We looked among 10 films with (11-20) faces for one whose ionisation energy came to 5.04 eV, within 0.10 eV, calculating one candidate after another with PBE+D3(BJ) in SIESTA. The atomic positions and cells came from an earlier relaxation with r2SCAN.

Previous calculations supplied the starting point, namely the band gap of each candidate, listed here.

```
candidate,crystal structure,film,band gap (eV)
CaClF(11-20),P6_3/mmc,7.9 Å,5.62
NaBiS2(11-20),R-3m,16.3 Å,1.60
CsCd4P3(11-20),R-3m,10.9 Å,0.29
Al2AsP(11-20),R3m,7.9 Å,1.31
In3AsP2(11-20),P3m1,8.5 Å,1.30
InB3Sb2P2(11-20),R3m,9.3 Å,0.40
CaSb2O6(11-20),P-31m,8.0 Å,1.78
GaAlAs2(11-20),R3m,12.2 Å,1.03
CaAgAs(11-20),P6_3/mmc,8.8 Å,0.37
MgZnSe2(11-20),P3m1,6.2 Å,2.78
```

For films with (11-20) faces, earlier results suggested that a larger band gap usually meant a higher ionisation energy, so the search followed that lead.

The calculation for Al2AsP(11-20), the first candidate, gave 5.37 eV. Since the value was above the target, GaAlAs2(11-20) was tried next, with a smaller band gap of 1.03 eV. The result was 5.01 eV. This crystal met the target, and the search ended there.